The aim was to identify the biaxial strain in the (0001) plane at which Si9Ge2C (P3m1) has a density of 2.997 g/cm³, within 0.006 g/cm³. To this end, PBE+D3 calculations were carried out with CP2K 2026.2. The search is limited to the values -0.8, 0, +0.8 and +1.6 %, at which calculations can be performed.

The first calculation, performed at 0 %, yielded 2.953 g/cm³.

The value obtained so far was too low. Since stretching a crystal usually lowers its density, the search moved to -0.8 %, which gave 2.994 g/cm³. This is within the tolerance, and the search was therefore ended.